### Matching a wanted minimum direct gap among crystals of four elements

Can one of 14 crystals of four elements reach a minimum direct gap of 0.471 eV? A match within 0.100 eV counts. We test candidates one after another with PW91, run in GPAW. Before these calculations, the structures had been relaxed with PBE. The mean atomic mass of every candidate is already known. The table lists it.

| candidate | structure | mean atomic mass (u) |
|---|---|---|
| Cd4Te2SeS | Pm | 102.0 |
| TiSnPb2O6 | Amm2 | 67.7 |
| Hf2SiGeO8 | I-4 | 48.8 |
| YAlGa2N4 | Cm | 38.9 |
| ZrCdSeC | P3m1 | 73.7 |
| Ga5InAs3P3 | P31m | 65.1 |
| MgZn2Hg3S6 | P3m1 | 79.1 |
| Mg2ZnCdO4 | P4/mmm | 36.3 |
| AlGa5In2N8 | P3m1 | 44.8 |
| MgPbSeS | Pmm2 | 85.6 |
| KLaZr2O6 | P4/mmm | 45.6 |
| Sc2AlGaN4 | Cm | 30.3 |
| GaInAsP | Pmc2_1 | 72.6 |
| Co2SbAsS2 | P2_1 | 63.1 |

Among crystals of four elements, a higher mean atomic mass mostly goes with a smaller minimum direct gap, according to earlier results. The search uses this to pick the next candidate.

The search begins with Sc2AlGaN4. The calculation gives 1.560 eV.

Too high. Hf2SiGeO8 has a higher mean atomic mass, namely 48.8 u, so it comes next. It gives 4.551 eV.

Against expectation, Hf2SiGeO8 moved the value away from the target. The mean atomic mass is only part of the story. We keep looking. To bring the value down, we need a higher mean atomic mass. Cd4Te2SeS has 102.0 u and gives 0.291 eV.

That falls short. Next is MgPbSeS, whose mean atomic mass is lower at 85.6 u. The calculation yields 0.418 eV.

That matches the target of 0.471 eV. The search ends here, after four runs.